**Selecting from crystals of space group R32 by band gap**

The search covers 11 crystals of space group R32, and ends when a candidate with a band gap of 1.3 eV, within 0.1 eV, is found. Each PBEsol calculation is done in GPAW. These calculations start from structures that had already been relaxed with PBE.

For each candidate, the mean atomic mass is known in advance:

| candidate | mean atomic mass (u) |
|---|---|
| SrZrAl2O6 | 33 |
| BaZrAl2O6 | 38 |
| LaLuAl2O6 | 46 |
| LaIn2BO6 | 48 |
| Zn5Pb | 89 |
| AlInO3 | 38 |
| SrSc2SnO6 | 39 |
| MgGeO3 | 29 |
| Fe3Au3O8 | 63 |
| Zn5Sn | 74 |
| VMo2N3 | 47 |

The choice is guided by earlier results for crystals of space group R32: in these, the band gap is mostly smaller where the mean atomic mass is higher. Zn5Pb is tried first and gives 0.0 eV. Too low, so Zn5Sn is chosen next for its lower mean atomic mass of 74 u. Its result is 0.0 eV. The result falls short of the target, so a crystal with a lower mean atomic mass is needed. Fe3Au3O8, with 63 u, gives 0.0 eV. This is too low, so a crystal with a lower mean atomic mass is tried next: LaIn2BO6, whose mean atomic mass is 48 u. It gives 0.5 eV. Since this lies below the target, the next candidate is SrSc2SnO6, with a lower mean atomic mass of 39 u. It gives 1.3 eV. With this result the crystal sought has been found, and the search ends.